The aim is to identify, among 16 films that contain selenium, one with an ionisation energy of 5.77 eV within 0.09 eV. The candidates are calculated one after the other with PBEsol in VASP. Earlier calculations provide the band gap for every candidate. These values are collected in the following table.

| candidate | crystal structure | film | band gap (eV) |
|---|---|---|---|
| Cd3Te2Se(100) | I-4m2 | 6.8 Å | 1.3 |
| KHgSe(001) | – | 7 Å, K at the surface | 0.9 |
| Cd2SnTeSe2(11-20) | P-3m1 | 4.2 Å | 1.3 |
| GePb4Te4Se(11-20) | R3m | 4.4 Å | 1.0 |
| LaCuSeO(100) | P4/nmm | 4.0 Å | 1.1 |
| SnPb2Se3(11-20) | P-3m1 | 8.5 Å | 0.7 |
| Cd5Te3Se2(100) | I-4m2 | 9.0 Å | 1.2 |
| Cd3Hg3TeSe2S3(10-10) | P31m | 19.3 Å | 0.4 |
| Zn3Te2Se(100) | Imm2 | 4.2 Å | 2.4 |
| CuBiSeO(100) | P4/nmm | 3.9 Å | 0.4 |
| ZnSe(11-20) | wurtzite | 4.0 Å | 2.8 |
| MgCd2HgSe4(010) | Cm | 8.6 Å | 1.4 |
| Pb3Te2Se(10-10) | P-3m1 | 7.8 Å | 0.5 |
| ZnIn2Se4(101) | I-42m | 5.1 Å | 1.4 |
| CdPbSeS(11-20) | R3m | 8.1 Å | 1.2 |
| Cd2SeS(10-10) | P6_3mc | 7.3 Å | 1.1 |

Earlier results for films that contain selenium show that those with a larger band gap mostly have a higher ionisation energy. This is used to guide the choice of candidates.

A value of 4.47 eV results for SnPb2Se3(11-20), the first candidate.

To raise the result, a crystal with a larger band gap is required, and MgCd2HgSe4(010), with 1.4 eV, is selected. It gives 5.79 eV.

With this, the crystal that was sought has been found.